This search identifies, among 9 crystals that contain molybdenum, a crystal whose formation energy equals -0.403 eV/atom within 0.030 eV/atom, calculating one candidate at a time (LDA, VASP 6.6.1). The mean nearest-neighbour distance of each candidate is known from earlier calculations, as listed below.

\begin{tabular}{lr}
\hline
candidate & mean nearest-neighbour distance (Å) \\
\hline
TiMo2 (CdI2 type) & 2.660 \\
NbAl6Mo (P-6m2) & 2.745 \\
AgMo (Cmmm) & 2.618 \\
Mo2TeSe2S (P3m1) & 2.502 \\
AgPtW3Mo3 (Pmmm) & 2.766 \\
Cr3MoO12 (I4mm) & 1.683 \\
VMoAs2 (P3m1) & 2.477 \\
ReMoSe3S (P3m1) & 2.461 \\
TiMo (Cmmm) & 2.612 \\
\hline
\end{tabular}

For crystals that contain molybdenum, earlier results link a larger mean nearest-neighbour distance mostly to a higher formation energy. This guides the selection. For NbAl6Mo, the first candidate, the formation energy is -0.186 eV/atom. Since the value lies above the target, we turn to AgMo, whose mean nearest-neighbour distance is smaller at 2.618 Å. It gives 0.439 eV/atom. AgMo departs from the expected trend, moving away from the target. Factors beyond the mean nearest-neighbour distance matter, and the search continues. To lower the result, the next candidate has a smaller mean nearest-neighbour distance: ReMoSe3S at 2.461 Å, yielding -0.502 eV/atom. A linear estimate places the target near a mean nearest-neighbour distance of 2.478 Å. The closest remaining candidate, VMoAs2 at 2.477 Å, yields -0.415 eV/atom. The search stops here: this is the crystal sought.